## Searching crystals of space group R3m for a target band gap

Which of 10 crystals of space group R3m has a band gap of 0.5 eV, within 0.1 eV? The band gap is calculated with PBE+D4 in CP2K, one candidate at a time. The mean atomic mass of each candidate is already known and is listed below.

| candidate | mean atomic mass (u) |
|---|---|
| BiSbS3 | 85.4 |
| GaIn6As5P2 | 85.4 |
| Cd5Te4S | 110.5 |
| InTlP2 | 95.3 |
| GaTlP2 | 84.0 |
| In2SbAs | 106.6 |
| MgZn3CdS5 | 49.3 |
| AlTlP2 | 73.3 |
| BiSbSe3 | 113.5 |
| B2SbAs | 54.6 |

Since earlier results for crystals of space group R3m show that those with a higher mean atomic mass mostly have a smaller band gap, the mean atomic mass of each candidate offered a guide to where its band gap would lie. The first candidate is Cd5Te4S, and its band gap comes out as 0.3 eV. The result lies below the target. The next candidate therefore has a lower mean atomic mass: In2SbAs, at 106.6 u, which gives 0.0 eV. The result for In2SbAs moved away from the target, against the rule of thumb, so the mean atomic mass is not all that counts. The search continues. With the value too low, a candidate with a lower mean atomic mass follows. BiSbS3, whose mean atomic mass is 85.4 u, gives 0.2 eV. A straight line through the last two results puts the target at a mean atomic mass of about 53.6 u. Of the candidates left, B2SbAs comes nearest (54.6 u), and it gives 0.7 eV. The last two results, joined by a straight line, point to a mean atomic mass of about 66.9 u. Running AlTlP2 (73.3 u), the nearest remaining, gives 0.5 eV. This matches the target of 0.5 eV, so the search stops with this crystal.